Finding the thickness of a film with (11-20) faces at which TaNbN2 (P-6m2) has the desired mean nearest-neighbour distance

Calculations with LDA, run in VASP, are used to find the thickness of a film with (11-20) faces that gives TaNbN2 (P-6m2) a mean nearest-neighbour distance of 2.0898 Å within 0.0010 Å. Runs can be carried out at the following settings only: 4.4, 5.8, 7.3 and 8.8 Å.

At 8.8 Å, the first calculation yields 2.1300 Å.

Since the first run was made at an extreme setting and returned a value that was too high, the search can continue in one direction only. The next run used 7.3 Å and gave 2.1190 Å.

The last step went the right way but not far enough, so the next run is at 5.8 Å. It gives 2.0893 Å.

The result lies within the tolerance of the target value, so the search is complete after three runs.